At which strain along [1-100] under uniaxial stress does the band gap of Ga4TeSe3 (P3m1) reach 0.94 eV, within 0.01 eV? We answer this with HSE06@PBE calculations in GPAW. All crystals entered the calculations in structures previously relaxed with PBE+D3(BJ). The setting can take the values -1.5, -0.75, 0, +0.75 and +1.5 %, and runs at intermediate settings are not possible.

Starting from −1.5 %, the calculation returns 1.20 eV. Run one was made at the edge of the available settings. Its value was too high, which leaves settings on one side only. Setting 0 % comes next and gives 1.10 eV. The last step went the right way but not far enough, so we continue to +0.75 %. It gives 1.02 eV. A straight line through the last two runs reaches the target at about +1.50 %. The nearest available setting is +1.5 %, which gives 0.94 eV. This is within the tolerance, so the search stops here.

Every run described above appears in the following table, in order of execution.

```
strain (%)  band gap (eV)
−1.5                 1.20
0                    1.10
0.75                 1.02
1.5                  0.94
```